Among 10 films with (001) faces, which one has a band gap close to 1.74 eV? We accept anything within 0.10 eV. Each run is an r2SCAN calculation in the unnamed plane-wave code. Earlier calculations already give the mean nearest-neighbour distance for each candidate. The table shows them.

```
candidate,crystal structure,film,mean nearest-neighbour distance (Å)
AlGa3Pt2(001),–,"8 Å, Al at the surface",2.5501
Ga2O3(001),C2/m,16.9 Å,1.8470
GaCl2(001),Pnna,14.2 Å,2.3142
RuP3(001),P-1,18.1 Å,2.2212
CaC2(001),I4/mmm,15.8 Å,1.6859
CaRu4Sn6(001),I-42m,14.7 Å,2.6709
TiNiSi(001),Pnma,7.0 Å,2.3735
CuPbAsO4(001),P-1,15.0 Å,1.8193
Al2O3(001),C2/m,16.5 Å,1.7669
NiRuGe2(001),P2_1,9.5 Å,2.3750
```

Earlier results give us a hint for films with (001) faces. Those with a larger mean nearest-neighbour distance mostly have a smaller band gap. We let this guide the choice. Take RuP3(001) first. It gives 0.00 eV. Below target. We go to Ga2O3(001), with its smaller mean nearest-neighbour distance of 1.8470 Å, and get 1.75 eV. That result falls inside the tolerance. The search ends here with this crystal, after two runs.